# Which biaxial strain in the (0001) plane gives Ga3GeBiTe7 (P3m1) the density we want

Goal: find the biaxial strain in the (0001) plane at which the density of Ga3GeBiTe7 (P3m1) is 6.63 g/cm³, give or take 0.01 g/cm³. The calculations are done with r2SCAN+rVV10 in the unnamed code. The available settings are -0.75, 0, +0.75 and +1.5 %, and no others can be run.

Starting at 0 %, we get 6.68 g/cm³.
Running +1.5 % next gives 6.59 g/cm³. The choice of side comes from the fact that stretching a crystal usually lowers its density, and the value before it was too high.
A straight line through the last two runs reaches the target at about +0.83 %. The nearest available setting is +0.75 %, which gives 6.63 g/cm³.
This falls inside the tolerance, so the search is finished.